Here we search for an effective electron mass of 0.725 mₑ, within 0.030 mₑ, among 12 crystals that contain selenium. Candidates are calculated one at a time with PBEsol in Quantum ESPRESSO. The atomic positions and cell shapes were relaxed with PBE first.

We start from the minimum direct gap of each candidate, which earlier calculations provide. The values are collected below.

```
candidate   structure  minimum direct gap (eV)
Be3Cd3Se5S       P3m1                      0.8
MgZnCdSe3        P3m1                      0.8
BeCd2HgSe4         Pm                      0.3
ZnPbTeSe         P3m1                      1.4
ZrPbSeO2       P4/mmm                      1.1
CsReSe4      I4_1/amd                      0.6
MgCd3Se2S2       P3m1                      0.9
Zn5CdSe3S3       P3m1                      1.0
MgZnSe2         P-4m2                      1.6
Li3LaSeC         P3m1                      1.7
MgZn2SeS2        P3m1                      1.6
Zn3Cd3Se5S       P3m1                      0.5
```

For crystals that contain selenium, a larger minimum direct gap mostly goes with a larger effective electron mass, according to earlier results. This helps us decide which candidate to try.

1. First we calculate MgZnCdSe3 and obtain 0.095 mₑ.
2. Since we are below the target, we move to a larger minimum direct gap and try MgZnSe2, with a minimum direct gap of 1.6 eV. This gives 0.133 mₑ.
3. That is too low, so the next candidate should have a larger minimum direct gap: Li3LaSeC, with 1.7 eV. It gives 0.704 mₑ.

That meets the target of 0.725 mₑ within the tolerance, so this is the crystal we wanted.